Here 14 crystals that contain antimony are searched for a density of 5.05 g/cm³, within 0.10 g/cm³. r2SCAN+rVV10 runs in VASP take them one after another.

The mean atomic mass is already known for every candidate:

| candidate | structure | mean atomic mass (u) |
|---|---|---|
| GeBi2Sb2Se7 | P3m1 | 107 |
| GaAlSb2 | P3m1 | 85 |
| Ge2Sb2Te5 | P-3m1 | 114 |
| InAlSb2 | P-4m2 | 96 |
| Mg2SbBr | R3m | 63 |
| Bi3SbSe4S2 | Cm | 113 |
| Sb2TeSe2 | R-3m | 106 |
| InAlSb2 | P3m1 | 96 |
| AlSbAsP | R3m | 64 |
| SbAsTe2Se | R3m | 106 |
| Sb4Te3Se3 | P2/m | 111 |
| Sb4Te3S3 | Cm | 97 |
| Sb4SeS | P-3m1 | 100 |
| Al2B4Sb3N3 | Amm2 | 42 |

For crystals that contain antimony, a higher mean atomic mass has mostly come with a higher density in earlier results, and the choice uses this. Starting with GeBi2Sb2Se7 gives 6.58 g/cm³. To bring the value down, the next candidate has a lower mean atomic mass: GaAlSb2 (85 u). It returns 4.88 g/cm³. Below target, so InAlSb2 (P-4m2) is chosen for its higher mean atomic mass of 96 u. It yields 5.02 g/cm³. With this result, the crystal sought is identified.